# Screening of crystals of space group R3m by effective hole mass

Sought: a crystal among 13 crystals of space group R3m whose effective hole mass is 0.544 mₑ, within 0.060 mₑ. The effective hole mass is obtained with mBJ in VASP, for one candidate at a time. Prior to these calculations, all structures were relaxed with r2SCAN. The minimum direct gap of each candidate, known from earlier calculations, is listed in the following table.

```
candidate,minimum direct gap (eV)
Al2PN,0.394
ZrSiC2,1.558
Cd5Se4S,1.948
YGe3H3O6,3.148
RbGeI3,1.143
Zn5Se2S3,2.962
Al3B2P5,2.054
Na3SbSeS3,2.647
NaGeI3,1.394
MgScGaO4,5.428
InCdSbS,0.611
ZrTiPb2O6,3.351
KGeI3,1.289
```

Earlier results for crystals of space group R3m show that those with a larger minimum direct gap mostly have a larger effective hole mass. This was used to guide the choice of candidates.

The search begins with InCdSbS, which gives 0.181 mₑ.

A crystal with a larger minimum direct gap is required, as the last value is too low. RbGeI3, whose minimum direct gap is 1.143 eV, yields 0.164 mₑ.

Against expectation, RbGeI3 gives a value further from the target. The minimum direct gap thus does not account for everything, and further candidates are calculated. With the result too low, Cd5Se4S is taken next, as its minimum direct gap of 1.948 eV is larger. It gives 0.456 mₑ.

A straight line through the last two results puts the target at a minimum direct gap of about 2.191 eV. Of the remaining candidates, Al3B2P5 comes closest with 2.054 eV, and it gives 0.411 mₑ.

With Al3B2P5, the search moves away from the target, contrary to the rule of thumb. The minimum direct gap is therefore not decisive on its own. The search is continued. With the result too low, Zn5Se2S3 is taken next, as its minimum direct gap of 2.962 eV is larger. It gives 0.564 mₑ.

The target of 0.544 mₑ is matched within the tolerance by this crystal, and the search was closed after five runs.